Which share of As replaced by Bi yields the wanted shear modulus for Cd2Ge2As3P (C2)

Runs with PET-OMat-S in UPET 0.3.1 search for the share of As replaced by Bi that brings the shear modulus of Cd2Ge2As3P (C2) to 22 GPa, within 1 GPa. The available settings are 0, 33.3, 66.7 and 100 %, and nothing in between can be run.

The first run, at 66.7 %, gives 16 GPa. Too low so far. With a single point the direction is unknown, so 33.3 % is tried next, giving 22 GPa. Close enough to 22 GPa. The search stops after two runs.